### Search over biaxial strain in the (0001) plane for a chosen minimum direct gap of Mg2ZnO3 (P-3m1)

At what biaxial strain in the (0001) plane does the minimum direct gap of Mg2ZnO3 (P-3m1) come to 4.706 eV within 0.020 eV? I determined this with HSE03 calculations in VASP 6.6.1. The crystal structures were relaxed beforehand with PBEsol, not with the method used here. The available runs cover 0, +1, +2 and +3 % and nothing in between.

Starting at +3 %, I obtain 4.460 eV.

My first run used a setting at one end of the available range, and the value came out too low. That left only the settings on one side. I ran +2 % next, and it gave 4.583 eV.

A linear estimate gives about +1.0 %. The nearest available setting is +1 %, and there the value is 4.675 eV.

The last step went the right way but not far enough, so I go further, to 0 %. It gives 4.761 eV.

I found no setting that works. 0 % and +1 % are neighbouring settings, and the target of 4.706 eV lies between their results, but neither result is within the tolerance. The closer one is +1 %, at 4.675 eV. A straight line between the two results reaches the target at about +0.6 %.